Using PET-MAD-S 1.6 in UPET 0.3.1, runs at several settings of biaxial strain in the (0001) plane are made until the mean nearest-neighbour distance of GaIn4As2P3 (R3m) lies within 0.002 Å of 2.508 Å. Results can be obtained for -2.4, -1.2, 0, +1.2 and +2.4 %, and for no other settings.

The first run, at 0 %, gives 2.530 Å.
Next step: -2.4 %, chosen because the value is too high and stretching a crystal usually moves its atoms apart. This run gives 2.507 Å.
The search therefore ends here, after two runs, with a result close enough to 2.508 Å.